### Searching over share of Zn replaced by Mg for a target effective electron mass in Zn4SeS3 (Pmm2)

For Zn4SeS3 (Pmm2) I wanted the share of Zn replaced by Mg at which the effective electron mass reaches 0.330 mₑ, within 0.005 mₑ. I searched for it with TASK calculations in GPAW 26.7.0. All structures come from an earlier relaxation with r2SCAN, and I used them as they were. The available settings are 0, 25, 50 and 75 %. No runs are possible between or beyond these values.

The first run, at 0 %, gave 0.223 mₑ. My first run used a setting at one end of the available range, and its value was already too low. That left only the settings on one side, so I ran 25 % next, which gave 0.254 mₑ.

Drawing a straight line through the last two results, I expected the target near 86 %. The closest setting I could use was 75 %, which gave 0.329 mₑ. Since this lies within the tolerance, no further runs were needed. The search took three runs in total.